**Searching among crystals of three elements for a target elastic constant C33**

The task is to find, among 8 crystals of three elements, one whose elastic constant C33 is 391.8 GPa to within 10.0 GPa. Each candidate is calculated in turn with PET-OMAD-S in UPET 0.3.1. For each candidate, the volume per atom is known from previous calculations. We list these values first.

| candidate | structure | volume per atom (Å³) |
|---|---|---|
| Zr2Hf3N5 | R-3m | 11.538 |
| NbSi3C4 | P3m1 | 11.257 |
| Be5CdTe6 | P31m | 23.820 |
| Cd3TeS2 | I-4m2 | 27.642 |
| LaIn2N3 | P-3m1 | 14.206 |
| SrGa2P2 | P6_3/mmc | 21.848 |
| LiTlSe2 | I-42d | 26.756 |
| Si3GeC2 | I-4m2 | 13.195 |

Among crystals of three elements, a larger volume per atom has mostly gone with a lower elastic constant C33 in earlier results. This tells us where to look first.

The search starts at Be5CdTe6, and the elastic constant C33 we obtain is 115.4 GPa. The result is below the target, so the next candidate should have a smaller volume per atom. We take Zr2Hf3N5, whose volume per atom is 11.538 Å³, and get 388.6 GPa. That is within the tolerance, so this crystal is the one we wanted.